Here is the question. At which share of V replaced by Ta does the volume per atom of TiV3O8 (P2/m) reach 10.836 Å³, within 0.080 Å³? We answer it with PBE calculations in SIESTA. The catch is that runs exist for 0, 33.3, 66.7 and 100 % and for nothing in between.

At 0 %, the first run gives 10.192 Å³. At the extreme setting used first, the computed value is too low. The remaining settings lie on a single side, and 66.7 % is taken next. It gives 11.388 Å³.

Draw a straight line through the last two runs. It hits the target at about 36 %. The nearest setting we can use is 33.3 %, and it gives 10.841 Å³. That is close enough to the target. The search took three runs.